Target: a linear thermal expansion coefficient at 300 K of 5.2 ×10⁻⁶/K within 0.2 ×10⁻⁶/K, among 8 crystals of space group Fd-3m. Each candidate is calculated in turn with r2SCAN in VASP. Earlier calculations provide the bulk modulus of every candidate, listed below.

| candidate | bulk modulus (GPa) |
|---|---|
| SnS2 | 46 |
| Nb | 178 |
| ZrS2 | 44 |
| HfS2 | 49 |
| VW | 258 |
| NbW | 246 |
| TiS2 | 54 |
| TaW | 260 |

Among crystals of space group Fd-3m, those with a higher bulk modulus have mostly had a smaller linear thermal expansion coefficient at 300 K in earlier results, and the choice of candidates follows this. First candidate: Nb, giving 6.1 ×10⁻⁶/K. The result is too high, so NbW follows, with a higher bulk modulus of 246 GPa. It yields 5.5 ×10⁻⁶/K. Too high. Next is VW, whose bulk modulus is higher at 258 GPa, giving 5.6 ×10⁻⁶/K. Contrary to the rule of thumb, the value for VW departs from the target. Other factors than bulk modulus matter, and the search goes on. Since the value is too high, the search moves to a higher bulk modulus: TaW (260 GPa), giving 5.3 ×10⁻⁶/K. With the result inside the tolerance of the target, this crystal is the one sought. The search took four runs.